Using Quantum ESPRESSO with PBEsol, we locate the biaxial strain in the (110) plane at which Ba2ZrHfO6 (P4/mmm) reaches a density of 7.391 g/cm³ to within 0.010 g/cm³. The available settings are limited to -2.4, -1.6, -0.8 and 0 %.

The first run, at 0 %, gives 7.315 g/cm³. So far the result is too low. From physics, stretching a crystal usually lowers its density. This points to −0.8 %, and the run gives 7.393 g/cm³. This lies within the tolerance of the target, and the search ends here. Between the runs, exactly 7.391 g/cm³ corresponds to roughly −0.779 %.